Thickness of a film with (001) faces needed to reach a target mean nearest-neighbour distance for ZnO (rock salt)

For ZnO (rock salt), runs with PBEsol in VASP search for the thickness of a film with (001) faces that brings the mean nearest-neighbour distance to 2.1224 Å, within 0.0009 Å. At settings other than 4.3, 8.5, 12.8 and 17.1 Å, no runs can be done.

With 17.1 Å as the starting point, the value is 2.1296 Å. Starting from an extreme setting gave a value that was too high. That leaves settings on one side only, and 12.8 Å comes next, with a result of 2.1266 Å. That step went the right way but not far enough, so 8.5 Å is next. It gives 2.1228 Å. This falls within the tolerance, so the search for 2.1224 Å ends with three runs.

Each run named in the text is listed here, earliest first.

```
thickness (Å)  mean nearest-neighbour distance (Å)
17.1                                        2.1296
12.8                                        2.1266
8.5                                         2.1228
```